Using SevenNet-l3i5 in SevenNet, we go through 13 crystals of space group P-43m one by one, looking for an elastic constant C12 of 33.9 GPa within 6.0 GPa. We already have the mean nearest-neighbour distance for all candidates from earlier calculations. Here they are:

\begin{tabular}{lr}
\hline
candidate & mean nearest-neighbour distance (Å) \\
\hline
Na3CaLaSe4 & 2.877 \\
Zr3HfO8 & 2.101 \\
Na3CaYSe4 & 2.823 \\
SiSn3C4 & 2.033 \\
FeCu3S4 & 2.192 \\
Ge7C & 2.236 \\
Na3AsS4 & 2.438 \\
Sc3GaN4 & 2.056 \\
Hf4H7O & 2.093 \\
Na3NbS4 & 2.501 \\
GaIn3N4 & 2.068 \\
Rb4MoS4 & 2.797 \\
GaAl3N4 & 1.912 \\
\hline
\end{tabular}

For crystals of space group P-43m, earlier calculations suggest that the mean nearest-neighbour distance and the elastic constant C12 tend to move in opposite directions: a larger mean nearest-neighbour distance mostly means a lower elastic constant C12. That guides which candidate to try.

Our first calculation is for Zr3HfO8 and gives 494.8 GPa. The result is too high, so the next mean nearest-neighbour distance should be larger. Na3CaLaSe4 has 2.877 Å. It gives 29.9 GPa. This is the crystal we were looking for, so the search stops here.